Using PBEsol in VASP, we search for the strain along [0001] under uniaxial stress that gives Al2GaAs2P (P3m1) a volume per atom of 21.932 Å³, within 0.010 Å³. The choice is limited to -1, -0.5, 0, +0.5 and +1 %, because runs were possible only at these settings.

We start at 0 %, which gives 21.992 Å³. Up to this point the value was too high. It is known that stretching a crystal usually gives it more volume, so the search moved to −0.5 % and obtained 21.927 Å³. This meets the target within the tolerance, which ended the search.